The task is to find which of 12 films with (100) faces has an ionisation energy of 6.121 eV, within 0.080 eV. We shall calculate the ionisation energy with PBE+D3 in GPAW 26.7.0, taking one candidate after another. A separate method, PBE, was used to relax the crystal structures before these calculations were run.

Earlier calculations give the band gap for every candidate, as shown here.

| candidate | crystal structure | film | band gap (eV) |
|---|---|---|---|
| Ga2O3(100) | C2/m | 12.1 Å | 1.985 |
| BeO(100) | P4_2/mnm | 9.3 Å | 5.712 |
| InCuSe2(100) | Pmn2_1 | 4.1 Å | 0.567 |
| Ga4In2AsP4N(100) | – | 8 Å, N at the surface | 0.971 |
| Ga4In2SbAsP4(100) | – | 8 Å, Sb at the surface | 1.164 |
| BAsO4(100) | I-4 | 4.6 Å | 2.705 |
| Ga2InAsP2(100) | – | 8 Å, As at the surface | 1.266 |
| SiO2(100) | rutile | 6.4 Å | 4.614 |
| Ga3As2P(100) | Imm2 | 8.0 Å | 1.165 |
| ZnSnO3(100) | C2/m | 10.4 Å | 1.612 |
| CaCdF4(100) | Pmmn | 7.8 Å | 3.790 |
| CdSnO3(100) | C2/m | 17.4 Å | 0.772 |

For films with (100) faces, earlier results suggest that the ionisation energy is mostly higher where the band gap is larger. This is our guide in choosing the next candidate.

First, Ga3As2P(100): the calculation gives 5.114 eV. Too low. Following the rule of thumb, we move to a larger band gap and try Ga2O3(100) (1.985 eV), which gives 7.034 eV. The last two results define a straight line that reaches the target at a band gap of about 1.595 eV. ZnSnO3(100), with 1.612 eV, is the closest of the remaining crystals, and it gives 6.749 eV. Since the value is too high, we look for a smaller band gap. Ga2InAsP2(100) has 1.266 eV, and its result is 5.150 eV. Here the search finishes, and it has not turned up the crystal we wanted. Based on our results and on the rule used to choose candidates, a band gap between 1.266 eV and 1.612 eV would be expected, but none of the candidates still untried has one. Of everything we computed, ZnSnO3(100)'s value of 6.749 eV was the closest.